ZrC (rock salt): adjusting the pressure to set the electron mean free path at 300 K

The task is to find the pressure that gives ZrC (rock salt) an electron mean free path at 300 K of 23.0 nm within 0.1 nm. Each run is a PBEsol calculation in the unnamed code. Calculations can only be done at 0, 2, 4 and 6 GPa.

I started at 0 GPa, which gives 22.1 nm. The opening run was at the limit of the settings and gave too low a value. All other settings are therefore on the same side, and 2 GPa came next. It returned 23.0 nm. With this result inside the tolerance, the search is complete after two runs.